## Which value of the biaxial strain in the (0001) plane brings GaInS2 (P-6m2) to the wanted density

To see where the density of GaInS2 (P-6m2) comes to 4.20 g/cm³ within 0.01 g/cm³, I varied the biaxial strain in the (0001) plane and calculated each case with PBE+D3(BJ) in GPAW. Of all the settings, only -1, 0, +1 and +2 % are open to me for runs.

I began with 0 %, which gave 4.32 g/cm³. The value so far was too high. Since stretching a crystal usually lowers its density, I knew which side to go to, and the next run at +1 % gave 4.26 g/cm³. A linear estimate from the two latest runs gives about +2.0 %. The nearest available setting is +2 %, and there the result was 4.21 g/cm³. So +2 % is the answer, with 4.21 g/cm³. I needed three runs to get there.